Determination of the pressure that sets the volume per atom of BeCdSi2P4 (I-4)

The task is to find the pressure at which the volume per atom of BeCdSi2P4 (I-4) reaches 19.090 Å³, within 0.100 Å³. This is determined by calculations with PBE in VASP. Runs are limited to 0, 4, 8, 12 and 16 GPa.

A first calculation at 16 GPa yields 16.610 Å³. Pressure lowers the volume per atom, and the value so far is too low. The next run accordingly uses 8 GPa and yields 17.666 Å³.

A linear estimate from the last two points puts the target near -2.8 GPa. The run at 0 GPa, the closest available setting, gives 19.158 Å³. The result is within the tolerance, so no further runs are needed. Total: three runs.